## Finding the shear strain between [100] and [001] that gives NbAs (I4_1md) the wanted maximum zone-centre phonon frequency without LO shift

The question is simple to state: what shear strain between [100] and [001] gives NbAs (I4_1md) a maximum zone-centre phonon frequency without LO shift of 268.35 cm⁻¹, to within 0.20 cm⁻¹? Calculations with r2SCAN in VASP provide the answer. The settings at which I am able to carry out runs are 0, +1.8, +3.6 and +5.4 %.

I start with a run at 0 % and obtain 267.93 cm⁻¹. The first run sat at one end of the available settings and fell short. That leaves me settings on one side only. The next is +3.6 %, and it gives 271.22 cm⁻¹.

The target lies between the results at 0 % and +3.6 %, so I try +1.8 %, which lies between them. It gives 268.45 cm⁻¹. With 268.45 cm⁻¹ at +1.8 %, the target of 268.35 cm⁻¹ is met after three runs.